The task is to find the biaxial strain in the (0001) plane at which V2Sn3Se2S8 (P3m1) has a density of 4.829 g/cm³, within 0.010 g/cm³, using PBE+D3(BJ) calculations in VASP 6.6.1. Runs are possible at -3, -1.5, 0, +1.5 and +3 %, and at no other settings.

At +1.5 %, the starting point, the result is 4.603 g/cm³. The result so far is too low, and physics points the way: stretching a crystal usually lowers its density. Moving accordingly to -1.5 % gives 4.726 g/cm³. By a linear estimate from the last two runs, the target lies near -4.0 %. The run at -3 %, the nearest setting available, gives 4.825 g/cm³. With that, the target of 4.829 g/cm³ is met within the tolerance after three runs.

The table that follows gathers every run in this search, from first to last.

```
strain (%),density (g/cm³)
1.5,4.603
-1.5,4.726
-3,4.825
```